# Finding the strain along [001] under uniaxial stress that gives AlIn3Cu4O8 (P2/m) a chosen transverse strain

Using PET-OMAD-S in UPET, I searched for the strain along [001] under uniaxial stress at which AlIn3Cu4O8 (P2/m) has a transverse strain of 0.20 %, within 0.04 %. The answer has to come from runs at -1, -0.5, +0.5 and +1 %, as I cannot run at any other setting.

At +0.5 %, the first run gives -0.20 %.

So far the value is too low. Since a crystal that is stretched in one direction usually shrinks across it, I moved to -1 %, which gives 0.40 %.

A straight line through the two latest runs points to about -0.50 %. The nearest available setting is -0.5 %, where I obtained 0.20 %.

This is within the tolerance, so I ended the search here.

The table below records every run, in the order in which I performed them.

<table>
<tr><th>strain (%)</th><th>transverse strain (%)</th></tr>
<tr><td>0.5</td><td>-0.20</td></tr>
<tr><td>-1</td><td>0.40</td></tr>
<tr><td>-0.5</td><td>0.20</td></tr>
</table>